This section looks for the strain along [001] under uniaxial stress that gives LaBO3 (P2_1/m) a density of 5.113 g/cm³, allowing a tolerance of 0.005 g/cm³. The calculations were carried out with PBE+D3 in SIESTA 5.4.2. It should be said that runs could only be carried out at -2, -1, 0, +1 and +2 %, and no intermediate settings were considered.

The search began with a run at 0 %, giving 5.101 g/cm³.

It is known that stretching a crystal usually lowers its density. As the result up to this point was too low, this pointed towards -1 %, which gave 5.128 g/cm³. Although 5.113 g/cm³ falls between the results for the adjacent settings -1 % and 0 %, neither result is within the tolerance, so no suitable setting was found. The best available is 0 %, which gives 5.101 g/cm³. A linear estimate between the two places the target at about -0.4 %.